The task: find, among 9 crystals of four elements, a crystal whose mean nearest-neighbour distance is 2.44 Å within 0.02 Å. We run PBEsol in GPAW 26.7.0, one candidate at a time. Here is the mean atomic mass of every candidate, which we know beforehand.

| candidate | mean atomic mass (u) |
|---|---|
| CoPtIr2Si4 (Pm) | 93.85 |
| Cd2HgTe2S (P3m1) | 118.78 |
| Mg2Zn2Te3S (Cm) | 74.28 |
| CaPb2BiAs (P3m1) | 147.68 |
| AlB2Sb2As (P3m1) | 61.17 |
| Hf5W3Si6Ge2 (Pmm2) | 109.86 |
| NiPd2IrGe4 (Pm) | 94.28 |
| ScTaGe2O6 (P4/mmm) | 46.72 |
| TiSiP2O (Cc) | 30.78 |

Earlier results for crystals of four elements show that those with a higher mean atomic mass mostly have a larger mean nearest-neighbour distance. We use this to choose the next candidate. Starting with TiSiP2O, we get 1.92 Å. The result falls short, so we pick CoPtIr2Si4, whose mean atomic mass is higher at 93.85 u. We get 2.36 Å. The linear estimate from the last two results is a mean atomic mass of about 105.32 u. Of those left, Hf5W3Si6Ge2 is nearest at 109.86 u: 2.64 Å. Fit a straight line to the last two results and the target falls at a mean atomic mass of roughly 98.42 u. We take NiPd2IrGe4, with 94.28 u, and get 2.43 Å. This is the crystal we were after, found after four runs.